### Screening crystals that contain gallium for a given effective electron mass

This section searches 9 crystals that contain gallium for one with an effective electron mass of 0.754 mₑ within 0.008 mₑ. Each candidate's effective electron mass is calculated in turn with r2SCAN, using the unnamed code.

Earlier calculations give the following values of minimum direct gap for the candidates.

| candidate | structure | minimum direct gap (eV) |
|---|---|---|
| AlGa5N6 | P3m1 | 2.6 |
| Ga3In2As2P3 | R3m | 0.6 |
| GaB2SbAs2 | P3m1 | 0.5 |
| AlGa2InO6 | P-3m1 | 2.9 |
| LaYGa2O6 | I-42m | 4.2 |
| YGaBN3 | P3m1 | 2.1 |
| AlGaInP3 | Cm | 2.0 |
| AlGa2As3 | I-4m2 | 1.4 |
| YGa2In3N6 | P3m1 | 1.3 |

In earlier work on crystals that contain gallium, those with a larger minimum direct gap were mostly found to have a larger effective electron mass. Candidates are picked with this in mind. Starting with YGa2In3N6 gives an effective electron mass of 0.266 mₑ. This is too low, so a crystal with a larger minimum direct gap comes next: LaYGa2O6, whose minimum direct gap is 4.2 eV. It gives 0.752 mₑ. With this the search is complete after two runs: this is the crystal required.